## Picking a crystal from crystals of space group P6_3mc by its minimum direct gap

Among 8 crystals of space group P6_3mc, we look for one with a minimum direct gap of 1.55 eV, to within 0.05 eV. Calculations use optB88-vdW in VASP, one candidate per run. All structures used here come from a prior relaxation with PBE+D3(BJ).

The mean atomic mass of each candidate is already known and listed below:

```json
[
  {"candidate": "GaInSe2", "mean atomic mass (u)": 86},
  {"candidate": "SnS2", "mean atomic mass (u)": 61},
  {"candidate": "GaInS2", "mean atomic mass (u)": 62},
  {"candidate": "MoTeSe", "mean atomic mass (u)": 101},
  {"candidate": "GaS", "mean atomic mass (u)": 51},
  {"candidate": "In2SeS", "mean atomic mass (u)": 85},
  {"candidate": "Ga2TeSe", "mean atomic mass (u)": 87},
  {"candidate": "MoSeS", "mean atomic mass (u)": 69}
]
```

For crystals of space group P6_3mc, earlier results show that the minimum direct gap is mostly smaller where the mean atomic mass is higher. We let this guide the search.

We start with Ga2TeSe. Its minimum direct gap comes out as 0.31 eV. That's too low, so next is a crystal with a lower mean atomic mass: SnS2, at 61 u. It gives 1.35 eV. Drawing a straight line through the two latest results gives a mean atomic mass of about 56 u. We take GaS, at 51 u the closest of those left, and get 1.55 eV. The value is within the tolerance, so the search ends with this crystal after three runs.